There are 9 crystals of four elements to choose from. We want one whose minimum direct gap is 3.267 eV, to within 0.090 eV. The minimum direct gap is calculated for each candidate in turn, with GPAW at the PBEsol level. The geometries come from an earlier relaxation with PBE. Each candidate comes with a known mean atomic mass, shown here.

| candidate | structure | mean atomic mass (u) |
|---|---|---|
| Mg2ZnTe2S | P3m1 | 66.9 |
| YSc2AlO6 | R3 | 30.2 |
| K2Na3Ag3Se4 | Cm | 65.6 |
| Sr2GaAgO4 | P4/mmm | 52.1 |
| KNaBi2O6 | R3 | 57.6 |
| Ag5PS4Cl2 | Amm2 | 64.1 |
| La2YAlO6 | P4/mmm | 49.0 |
| BaCaZr2O6 | Cmmm | 45.6 |
| GaIn2BiSe6 | R3 | 98.2 |

Among crystals of four elements, a higher mean atomic mass mostly goes with a smaller minimum direct gap. This comes from earlier results. It helps us pick the next candidate. We start with La2YAlO6. The result is 1.802 eV. The result is below the target. The next candidate should have a lower mean atomic mass. We take YSc2AlO6, whose mean atomic mass is 30.2 u, and get 4.434 eV. Drawing a straight line through the last two results gives a mean atomic mass of about 38.5 u. We pick BaCaZr2O6, whose mean atomic mass of 45.6 u is closest. It gives 3.250 eV. The result is close enough to the target. So this crystal is the one we wanted.